**How the pressure can be chosen to give WSi2 (I4/mmm) a required elastic constant C44**

This section shows how the pressure needed for an elastic constant C44 of 191.7 GPa in WSi2 (I4/mmm) can be found by calculation. We accept a deviation of 1.0 GPa and use PET-OMAD-S in UPET. The available settings are limited to 0, 2.5, 5 and 10 GPa, and the answer must be sought among these.

At 0 GPa, the calculated value is 168.1 GPa.

With the first run at an end of the range and its result too low, the remaining candidates lie on one side. 5 GPa is run next and gives 179.8 GPa.

A linear estimate from the last two runs places the target near 10.1 GPa. The closest setting we can use is 10 GPa, and there the result is 191.7 GPa.

The value agrees with the target of 191.7 GPa within the tolerance, which concludes the search after three runs.